The question here is which of 10 lead-doped crystals has a substitution energy of 4.2 eV, within 0.1 eV. We calculate the substitution energy one candidate at a time with PBE+D3(BJ) in VASP. We start from what earlier calculations tell us about the distance to the site's neighbours of each candidate:

| candidate | crystal structure | defect | mean distance to neighbours (Å) |
|---|---|---|---|
| In2BiSbTe6 | Cm | Pb-doped, cell of 30 atoms | 3.1493 |
| InSe | P6_3/mmc | Pb-doped, cell of 32 atoms | 2.8639 |
| BiSBr | Pnma | Pb-doped, cell of 24 atoms | 2.9063 |
| GaInSeS | P3m1 | Pb-doped, cell of 32 atoms | 2.7271 |
| BiSbBr6 | R3 | Pb-doped, cell of 32 atoms | 3.0236 |
| SbI3 | R-3 | Pb-doped, −0.5% biaxial strain in the (0001) plane, cell of 32 atoms | 3.1650 |
| Bi2BrClO2 | Imma | Pb-doped, cell of 24 atoms | 2.4190 |
| InTe | P6_3/mmc | Pb-doped, cell of 32 atoms | 3.0043 |
| Bi3Se4 | R-3m | Pb-doped, cell of 28 atoms | 3.0397 |
| Al2GaB3P3N3 | P-62m | Pb-doped, cell of 36 atoms | 2.1028 |

Earlier results for lead-doped crystals show that those with a larger distance to the site's neighbours mostly have a lower substitution energy, and we use this to guide the choice. We begin with Pb-doped BiSbBr6. The calculation gives 0.7 eV. This is below the target. The next crystal is Pb-doped Al2GaB3P3N3, whose distance to the site's neighbours of 2.1028 Å is smaller. It gives 4.2 eV. That matches the target of 4.2 eV, and we can stop after two runs.